## Search of crystals with the rock-salt structure by effective hole mass

Which of 11 crystals with the rock-salt structure has an effective hole mass of 0.43 mₑ, within 0.03 mₑ? The effective hole mass is calculated for one candidate at a time, with PBE in VASP. We already have the band gap of each candidate from earlier calculations. They are listed below.

| candidate | band gap (eV) |
|---|---|
| AgBr | 0.687 |
| SrSe | 2.233 |
| MgS | 2.750 |
| SrTe | 1.768 |
| AgCl | 0.919 |
| PbSe | 0.438 |
| LiH | 2.973 |
| SrO | 3.283 |
| NaCl | 5.001 |
| LiCl | 6.285 |
| MgSe | 1.754 |

The rule for crystals with the rock-salt structure is simple. A larger band gap mostly comes with a larger effective hole mass. So band gap guides the search.

Start with PbSe. The result is 0.13 mₑ. This is too low, so we need a larger band gap. SrTe has 1.768 eV. Its result is 0.35 mₑ. Draw a straight line through the last two results. It meets the target at a band gap of about 2.252 eV. So we try SrSe, whose band gap is 2.233 eV. It gives 0.43 mₑ. This crystal fits. The search stops here.